Search for a target shear modulus among crystals that contain titanium

The question is which of 10 crystals that contain titanium has a shear modulus of 126.1 GPa, within 3.0 GPa. The shear modulus is calculated with PET-OMat-S in UPET, one candidate at a time.

The volume per atom of each candidate is known from earlier calculations and is listed in the following table.

```
candidate  structure  volume per atom (Å³)
TiCoCuAg        P4mm                  14.2
Ti3Co4Pt        R-3m                  12.9
TiNbSi2         Pmm2                  15.5
Ti4CoIr7        C2/m                  15.6
TiNbMo2         C2/m                  16.5
TiNb3C2N2      P-6m2                  10.8
ZrTi3MoN5        R3m                  10.2
ZrTiVSi6          P2                  14.6
Ti2NbVO8        Immm                  11.2
ZrTi2N3         Immm                  10.5
```

In earlier results for crystals that contain titanium, the shear modulus mostly falls as the volume per atom rises, and this relation guided which candidate came next.

The initial candidate, Ti2NbVO8, has a calculated shear modulus of 89.0 GPa.

The value being too low, the search turns to ZrTi3MoN5, which has a smaller volume per atom (10.2 Å³). Its calculated value is 125.9 GPa.

This crystal is therefore the one that was sought, and the search ended there.